**Finding the biaxial strain in the (001) plane at which Al4Ni2IrRu (Pmm2) reaches a chosen density**

This part asks at which biaxial strain in the (001) plane the density of Al4Ni2IrRu (Pmm2) comes to 8.175 g/cm³, with a tolerance of 0.010 g/cm³. To answer this, calculations were run with PET-OMat-S in UPET. Only a fixed set of settings is available for the runs, namely 0, +0.75, +1.5 and +2.25 %.

The value at 0 %, the first setting tried, is 8.354 g/cm³. Because stretching a crystal usually lowers its density, and the value at this point is too high, it makes sense to move to +1.5 %. This run gave 8.204 g/cm³.

The change went the right way without reaching the target. Going further, to +2.25 %, gives 8.132 g/cm³. No setting gives a result within the tolerance. The settings +1.5 % and +2.25 % are next to each other, and the target of 8.175 g/cm³ falls between their results. Of the two, +1.5 % comes closest with 8.204 g/cm³, and a linear interpolation places the target at roughly +1.80 %.